# The biaxial strain in the (0001) plane at which ScAlO3 (R3c) reaches a target density

The aim is to find the biaxial strain in the (0001) plane that brings the density of ScAlO3 (R3c) to 4.02 g/cm³ within 0.01 g/cm³. We calculate this with PET-MAD-S 1.6 in UPET. We compute this quantity only at -1.6, -0.8, 0, +0.8 and +1.6 %.

Starting at -0.8 %, we obtain a value of 4.11 g/cm³.

The value so far is too high. Since stretching a crystal usually lowers its density, the next run uses +0.8 %, which gives 4.02 g/cm³.

With this value inside the tolerance around the target of 4.02 g/cm³, the search concludes.